Search over the biaxial strain in the (11-20) plane for a specified volume per atom in ZrWMo2N4 (P-3m1)

This workflow searches for the biaxial strain in the (11-20) plane that brings the volume per atom of ZrWMo2N4 (P-3m1) to 10.76 Å³ (tolerance 0.01 Å³). Each run is a SevenNet-l3i5 calculation in SevenNet. Runs are possible at -1.5, -1, -0.5 and 0 % and at no other setting.

A first calculation at −0.5 % returns 10.79 Å³. Because stretching a crystal usually gives it more volume and the current value is too high, the workflow selects −1 % as the next setting. It returns 10.76 Å³. This lies within the tolerance, so the search ends.